The target was a density of 12.283 g/cm³ for Hf3Ge2 (P4/mbm), within 0.009 g/cm³, reached by varying the strain along [110] under uniaxial stress. The calculations used PBEsol in the unnamed code. Runs were possible only at 0, +1.2, +2.4 and +3.6 %.

At 0 %, the first run gave 12.343 g/cm³.

The last value came out too high. As stretching a crystal usually lowers its density, the appropriate side was clear, and +1.2 % produced 12.280 g/cm³.

This was close enough to 12.283 g/cm³ to end the search. In total it took two runs.

The runs, interpolated, gave about +1.14 % as the setting for exactly 12.283 g/cm³.